Goal: find the pressure at which the band gap of MgO (rock salt) is 5.56 eV, give or take 0.02 eV. The calculations are done with r2SCAN in the unnamed code. Only a fixed set of settings is available for runs, namely -2, -1, 0, 0.9, 2.1, 4.5, 9, 15, 22.5 and 30 GPa.

Our first run is at 0 GPa, with a result of 5.68 eV.

The value is too high, but one run does not show the direction. We try 2.1 GPa next and get 5.81 eV.

A linear estimate based on the last two runs lands at about -1.94 GPa. The run at the nearest setting, -2 GPa, gives 5.56 eV.

This falls inside the tolerance, so the search is finished.

All runs mentioned so far are listed below in the order they were carried out.

| pressure (GPa) | band gap (eV) |
|---|---|
| 0 | 5.68 |
| 2.1 | 5.81 |
| -2 | 5.56 |